**Finding a match for a specified substitution energy among point defects in crystals that contain nitrogen**

We searched among 13 point defects in crystals that contain nitrogen for one with a substitution energy of 1.7 eV, within 0.2 eV, calculating the substitution energy with PBE in VASP 6.6.1 for one candidate at a time. The table below lists the change in volume per atom of each candidate, as known from earlier calculations.

| candidate | crystal structure | defect | change in volume (%) |
|---|---|---|---|
| V2SiS2N2 | P-6m2 | O-doped, −2.4% biaxial strain in the (0001) plane, cell of 28 atoms | -1.5 |
| Ga4PN3 | P3m1 | Sn-doped, cell of 32 atoms | 1.8 |
| Hf5C2N3 | R-3m | O-doped, cell of 30 atoms | 0.2 |
| Si3N4 | Fd-3m | Ga-doped, cell of 28 atoms | 2.3 |
| TiSiN2 | R-3m | Mo-doped, cell of 28 atoms | 0.6 |
| Al2GaInN4 | P-42m | Sn-doped, cell of 32 atoms | 0.9 |
| ZrHfNbN3 | Imm2 | O-doped, cell of 30 atoms | 0.4 |
| Zr3Sn3N8 | R-3m | O-doped, cell of 28 atoms | 0.8 |
| Al3Ga2InN6 | Cm | Pb-doped, cell of 24 atoms | 5.2 |
| YSc2InN4 | I-4m2 | Sn-doped, cell of 32 atoms | 0.3 |
| Ge3N4 | I-43d | Al-doped, cell of 28 atoms | 0.2 |
| Mg4ZrN4 | P-43m | Cu-doped, cell of 36 atoms | -0.5 |
| MoN | P6_3mc | S-doped, cell of 32 atoms | 2.8 |

Earlier results for point defects in crystals that contain nitrogen show that those with a larger change in volume per atom mostly also have a higher substitution energy, and this trend guided the choice among the candidates.

We began with O-doped V2SiS2N2, for which the calculation yields 0.4 eV. This is below the target, so we turned to a crystal with a larger change in volume per atom, namely O-doped Hf5C2N3 (0.2 %), which gives -1.6 eV. Against the rule of thumb, O-doped Hf5C2N3 yields a value further from the target, so the change in volume per atom alone cannot account for the trend. We continued with the candidates still left. As the value lies below the target, the search continued with S-doped MoN, which has a larger change in volume per atom of 2.8 % and gives 1.7 eV. This candidate is accordingly the crystal in question, which brought the search to an end.